## Strain along [110] under uniaxial stress required for a chosen mean nearest-neighbour distance in AlNi3C (Pm-3m)

The aim is to find the strain along [110] under uniaxial stress at which AlNi3C (Pm-3m) has a mean nearest-neighbour distance of 2.014 Å to within 0.001 Å, using PBEsol in GPAW 26.7.0. We can carry out calculations at 0, +1.5, +3 and +4.5 %, and at no other settings.

At 0 % the result is 2.021 Å.

Starting from an extreme setting gave a value above the target. That leaves only the settings on one side, and +1.5 % comes next, at 2.017 Å.

A straight line through the last two runs reaches the target at about +2.6 %. The nearest available setting is +3 %, which gives 2.014 Å.

That falls within the tolerance, which ends the search after three runs.